**Matching a target minimum direct gap within a set of crystals that contain carbon**

We search 12 crystals that contain carbon for a crystal with a minimum direct gap of 6.9 eV, accepting deviations up to 0.3 eV. Each candidate is calculated separately with G0W0@PBE in VASP 6.6.1. The crystal structures were taken from an earlier relaxation with PBEsol. For every candidate the mean atomic mass is known in advance, and it is given in the table below.

| candidate | structure | mean atomic mass (u) |
|---|---|---|
| HfSi2C3 | Cmc2_1 | 45.12 |
| SiC | zinc blende | 20.05 |
| LiInC | P6_3/mmc | 44.59 |
| AlInCO | P6_3mc | 42.45 |
| Sn2CO2 | I-4m2 | 56.29 |
| Si2PbC3 | P3m1 | 49.90 |
| CaC2 | I4/mmm | 21.37 |
| GeSiC2 | P6_3mc | 31.18 |
| CaMgC2O6 | R-3 | 18.44 |
| GeSiC2 | P-4m2 | 31.18 |
| Rb2PtC2 | P-3m1 | 78.01 |
| Si2SnC3 | I-4m2 | 35.15 |

The choice of candidate follows a trend seen in earlier results for crystals that contain carbon: where the mean atomic mass is higher, the minimum direct gap is mostly smaller.

The calculation for Si2SnC3, the first candidate, yields 2.5 eV. Because the last result is too low, we move to CaMgC2O6, whose mean atomic mass of 18.44 u is lower. The calculation yields 9.0 eV. The straight line through the last two results hits the target near 23.84 u in mean atomic mass. Of the crystals left, CaC2 is nearest, with 21.37 u. It comes out at 4.2 eV. Since the result lies below the target, we turn to a crystal with a lower mean atomic mass, namely SiC at 20.05 u. It gives 5.6 eV. With the target set at 6.9 eV, the computed values and the rule behind the search indicate that the crystal sought should have a mean atomic mass somewhere between 18.44 u and 20.05 u. None of the untried candidates lies in that range, so the search ends after four runs. The result that came nearest was 5.6 eV, obtained for SiC.